# Screening crystals that contain vanadium by maximum atomic spin moment

Goal of this workflow: among 8 crystals that contain vanadium, find one whose maximum atomic spin moment is within 0.03 μB of 1.46 μB. The candidates are calculated one at a time in SIESTA at the WC level. We started from structures that had been relaxed with PBE+D3(BJ). The table below lists the density of states near the Fermi level of each candidate, taken from earlier calculations.

```
candidate  structure  DOS within 0.2 eV of the Fermi level (states/eV per atom)
VMoS4          P-6m2                                                       0.39
VPtSe4          P2/m                                                       0.53
V2AsPS6           Cm                                                       0.51
ZrVSe2S2       P-3m1                                                       0.43
VSnSe2S2       P-3m1                                                       0.57
VPtSe2S2       P-3m1                                                       0.49
V2SbAsS6          Cm                                                       0.53
VPtS4           P2/m                                                       0.43
```

Among crystals that contain vanadium, a higher density of states near the Fermi level has mostly gone with a larger maximum atomic spin moment in earlier results, and the search uses this to choose candidates. To begin, we calculate ZrVSe2S2 and obtain 1.30 μB. Since we fell short, the next choice is VPtSe2S2, with a higher density of states near the Fermi level of 0.49 states/eV per atom. Its result is 1.48 μB. That matches 1.46 μB within the tolerance, so this crystal is the one, found after two runs.